### Adjusting strain along [111] under uniaxial stress to reach a target transverse strain for CdTe (zinc blende)

Bond-order calculations in LAMMPS 22 Jul 2025 are used to find the strain along [111] under uniaxial stress at which CdTe (zinc blende) has a transverse strain of 0.16 %, to within 0.03 %. Only the settings -1, -0.5, +0.5 and +1 % are open for runs.

First run at +1 %: -0.27 %. The last result is too low, and a crystal that is stretched in one direction usually shrinks across it. The next run therefore uses +0.5 % and gives -0.14 %.

The last two points put the target near -0.65 % on a straight line. Run at -0.5 %, the nearest available, gives 0.14 %. This meets the target within the tolerance, and no further runs are needed.